Calculations with HSE06@PBE in GPAW 26.7.0 are used to find the number of layers at which the band gap of CdCl2 (R-3m) comes to 4.95 eV, within 0.02 eV. Before these calculations, the crystal structures were relaxed with PBE+D3(BJ). The available runs cover 1, 2, 3 and 4 layers and nothing in between.

The search opens at 2 layers, where the result is 5.03 eV. To see which way the value moves after a first result that is too high, we add a run at 3 layers and obtain 4.94 eV. This result falls inside the tolerance, and the search stops here.